### The density of crystals of space group R32 and the choice of a suitable crystal

Among 8 crystals of space group R32, one is sought whose density equals 6.406 g/cm³ within 0.080 g/cm³. The candidates are calculated one after the other with RPBE in SIESTA. The table below lists the mean atomic mass of each candidate, which is already known.

```
candidate  mean atomic mass (u)
GaInO3                    46.51
LaTi2BiO6                 53.96
AlInO3                    37.96
AlGaO3                    28.94
LaGa2BiO6                 58.33
ScInO3                    41.55
LaSc2BiO6                 53.38
LaAl2BiO6                 49.78
```

Earlier results for crystals of space group R32 show that those with a higher mean atomic mass mostly have a higher density. This guides the choice of candidates. Starting with LaGa2BiO6, the calculated density is 7.701 g/cm³. As the value exceeds the target, the next candidate should have a lower mean atomic mass. This is GaInO3, at 46.51 u, which gives 6.358 g/cm³. This crystal is therefore the one sought, and the search ends.